This part records a search among 10 crystals that contain cerium for a density of states near the Fermi level of 1.809 states/eV per atom, within 0.070 states/eV per atom. Each candidate was calculated on its own with PBE in VASP 6.6.1.

Earlier calculations give the volume per atom for all candidates. I list them below.

```
candidate   structure  volume per atom (Å³)
LiCe2ZnIn2      P-6m2                 23.72
LaCeTa2S2        P4mm                 24.07
CeCo2SiGe        I4mm                 15.89
CeAsS          P4/nmm                 21.92
Ce2Al2SiGe       Imm2                 21.92
Ce2AlCo2As       P4mm                 19.43
Ce4CdCu2Au       Pmmm                 22.60
Ce2AlFeO6      P4/mmm                 10.93
Ce3GaBr3        Pm-3m                 31.26
CeSi             Pnma                 23.27
```

For crystals that contain cerium, the earlier data suggest a pattern: the volume per atom and the density of states near the Fermi level mostly rise together. So when I needed a higher density of states near the Fermi level, I looked at candidates with a larger volume per atom.

The first candidate was Ce2AlCo2As. Its density of states near the Fermi level came out as 1.584 states/eV per atom. The result was below the target, so the next run was CeAsS, with its larger volume per atom of 21.92 Å³. It gave 1.789 states/eV per atom. The value is close enough to 1.809 states/eV per atom, so this crystal is the one I wanted, found after two runs.